Search over 12 crystals that contain silicon for a band gap of 7.26 eV, to within 0.20 eV. Calculations: HSE03 in the unnamed plane-wave code, one crystal at a time. These calculations use geometries relaxed earlier with PBE.

The mean atomic mass of each candidate is already known:

```
candidate	mean atomic mass (u)
SiGeSn2O8 (Cmm2)	39
K2BaSi4 (Ima2)	47
SiO2 (P3_121)	20
TiSiO4 (F-43m)	23
Si5Ge3 (Cm)	45
VCoSi (half-Heusler)	46
TiSi3C4 (P3m1)	23
SiSn3 (P-4m2)	96
ZnSiO3 (C2/m)	28
ZrSi3C4 (P3m1)	28
ZrSiO4 (F-43m)	31
ZrSiC2 (P3m1)	36
```

Past results for crystals that contain silicon: where the mean atomic mass is higher, the band gap is mostly smaller. Choosing candidates on that basis.

Started with ZrSi3C4. Its band gap comes out at 1.40 eV.

The value is too low, so the next pick has a lower mean atomic mass. SiO2, with 20 u, gives 7.26 eV.

This crystal meets the target of 7.26 eV. Search ended after two runs.